# Density of Sc5PN4 (R-3m) as a function of biaxial strain in the (11-20) plane

Search over biaxial strain in the (11-20) plane for Sc5PN4 (R-3m). Goal: density = 4.003 g/cm³ within 0.010 g/cm³. Runs: PBE, the unnamed code. Runs are available only at 0, +1.5, +3 and +4.5 %.

At 0 %: 4.081 g/cm³. Value so far is too high. Since stretching a crystal usually lowers its density, the next setting is +1.5 %, which gives 4.002 g/cm³. That meets the tolerance. No further runs needed. By interpolation, 4.003 g/cm³ falls at roughly +1.48 %.